The target is a minimum direct gap of 1.331 eV for AlSb (wurtzite), with a tolerance of 0.010 eV, and the setting to be varied is the biaxial strain in the (10-10) plane. The calculations are done with HSE06@PBE in GPAW 26.7.0. The geometries were taken from an earlier relaxation with PBEsol. The calculations are possible at the settings -2.25, -1.5, -0.75 and 0 % and at no others.

The search begins at 0 %, where the result is 1.580 eV. With the first run at an extreme setting and its value too high, all remaining choices lay on one side. Of these, -0.75 % was taken next. Its result was 1.510 eV.

The last two runs define a straight line that crosses the target at about -2.67 %. Of the available settings, -2.25 % is closest, and it yields 1.332 eV. This is within the tolerance, and the search ends here after three runs.